### Target band gap among crystals of space group R-3m

Search over 10 crystals of space group R-3m for a band gap of 7.532 eV within 0.200 eV. Method: HSE06@PBE in GPAW, one candidate per run. Structures: relaxed with r2SCAN before these calculations. The mean atomic mass, already known, is listed for each candidate:

```
candidate,mean atomic mass (u)
KBiF4,54.0
SiGe5N8,35.9
K4ZnP2,40.5
Ca3P2O8,23.9
K4HgP2,59.8
RbLaS2,72.1
Sn2SeS3,68.8
K4CdP2,47.2
SnSiO4,35.1
GaAs,72.3
```

Guide: for crystals of space group R-3m, earlier results show a smaller band gap mostly where the mean atomic mass is higher.

The first run, for SnSiO4, gives 4.727 eV. Too low, hence Ca3P2O8, with mean atomic mass 23.9 u, which is lower. It gives 7.544 eV. This crystal is therefore the answer, found after two runs.